At which biaxial strain in the (0001) plane does the density of ZrHf2Se3S3 (P3m1) reach 5.928 g/cm³, within 0.010 g/cm³? This is determined by calculations with r2SCAN+D3(BJ) in VASP. The available settings are limited to -1.5, -0.75, 0, +0.75 and +1.5 %.

At −1.5 %, 6.212 g/cm³ is obtained. The value so far is too high. Since stretching a crystal usually lowers its density, the next setting was taken on the side this indicates: 0 %, which gave 6.067 g/cm³. By a straight line through the two latest results, the target lies at about +1.44 %. The run at +1.5 %, nearest to it, gives 5.930 g/cm³. The result lies within the tolerance of the target, so the search was ended after three runs.

A record of all runs, in chronological order, is given below.

```
strain (%),density (g/cm³)
-1.5,6.212
0,6.067
1.5,5.930
```